I looked for a crystal among 15 crystals of space group Pm whose effective hole mass is 0.55 mₑ, allowing 0.07 mₑ either way, using PBE in the unnamed code on one candidate at a time. Below is the minimum direct gap of each candidate, taken from earlier calculations.

| candidate | minimum direct gap (eV) |
|---|---|
| Zn3CdO4 | 0.34 |
| MgZn7O8 | 0.98 |
| Zr2As3PS12 | 1.12 |
| Mg3CdO4 | 1.76 |
| HfSi4GeN8 | 2.83 |
| AlGa2As2P | 0.99 |
| GaIn2BN4 | 0.46 |
| Si4GeSnN8 | 2.73 |
| YAlGa2N4 | 2.06 |
| Ta2NbPO10 | 1.99 |
| Al12SbAs9P2 | 1.30 |
| Mg3CdGe4O8 | 1.40 |
| BaCdSeO | 0.39 |
| BaZnSeO | 0.98 |
| ZrSi4GeN8 | 2.61 |

I rely on a trend seen in earlier results for crystals of space group Pm: those with a larger minimum direct gap mostly have a larger effective hole mass.

The first run, on Zr2As3PS12, gives 0.90 mₑ. Too high, so I move to a smaller minimum direct gap and pick MgZn7O8 (0.98 eV). The result is 0.54 mₑ. The result is close enough to 0.55 mₑ, which makes this the crystal I was after.